## InAgO2 (R-3m): finding the right pressure for a target band gap

Take InAgO2 (R-3m). Which pressure gives it a band gap of 0.38 eV, to within 0.01 eV? We'll find out by running revTPSS in VASP. Structures first, then these numbers. The structures were relaxed with PBEsol. The choices are 0, 5, 10 and 20 GPa. Those are the only settings we can run.

First run: 0 GPa. Result: 0.27 eV.

The first run used the extreme setting. Its value came out too low. That leaves one direction. We try 10 GPa and get 0.38 eV.

Close enough to 0.38 eV. We can stop.